Screening crystals of three elements by band gap

The task was to find, among 12 crystals of three elements, one whose band gap was 2.111 eV within 0.100 eV. Candidates were calculated one at a time with PBEsol in CP2K. The geometries used here came from an earlier relaxation with r2SCAN. For guidance, the mean atomic mass was already available for every candidate, as listed.

| candidate | mean atomic mass (u) |
|---|---|
| Al4CuRu (P4/mmm) | 45.42 |
| NbAlO4 (C2/m) | 30.65 |
| SrAlGe (P-6m2) | 62.41 |
| YNbO4 (P-4m2) | 40.97 |
| TaNb2Ge6 (C222) | 89.17 |
| Zr3GeO8 (Pmmm) | 39.52 |
| Al2SiO5 (C2/c) | 20.26 |
| Al5As3P2 (R3m) | 42.16 |
| TaW2N3 (Amm2) | 98.44 |
| InAlSb2 (P3m1) | 96.33 |
| WTeO6 (P4mm) | 50.93 |
| SiGe3O8 (C2/m) | 31.16 |

For crystals of three elements, a higher mean atomic mass had mostly come with a smaller band gap in earlier results, so the search followed that trend.

First, Al2SiO5 was calculated and gave 5.806 eV. This was too high, so the next candidate had a higher mean atomic mass: SrAlGe, at 62.41 u. It gave 0.000 eV. Following a straight line through the last two points to a mean atomic mass of about 47.08 u, we chose Al4CuRu (45.42 u). The result was 0.000 eV. Too low: the next choice was NbAlO4, whose mean atomic mass was lower at 30.65 u. The result was 3.511 eV. The linear estimate pointed to a mean atomic mass of about 36.54 u. Among the remaining candidates, Zr3GeO8 was nearest with 39.52 u, and it gave 1.234 eV. The result was below the target, so SiGe3O8 came next, at a lower mean atomic mass of 31.16 u. It gave 2.176 eV. That matched the target of 2.111 eV, so the search stopped after six runs.